**Volume per atom of BeSe (zinc blende) as a function of pressure**

The question is which pressure brings the volume per atom of BeSe (zinc blende) to 16.46 Å³, within 0.09 Å³. It is answered with GFN1-xTB in tblite. The data set covers 0, 3, 6 and 12 GPa and no other settings.

Run 1 is at 0 GPa. The result is 17.01 Å³. The current value is too high. The next setting is 6 GPa, because pressure lowers the volume per atom. The result is 16.03 Å³.

A linear estimate places the target at about 3.4 GPa. So the next run is at 3 GPa, which gives 16.48 Å³. The target is met within the tolerance. The search ends after three runs.

The runs are listed here in the order they were made.

\begin{tabular}{lr}
\hline
pressure (GPa) & volume per atom (Å³) \\
\hline
0 & 17.01 \\
6 & 16.03 \\
3 & 16.48 \\
\hline
\end{tabular}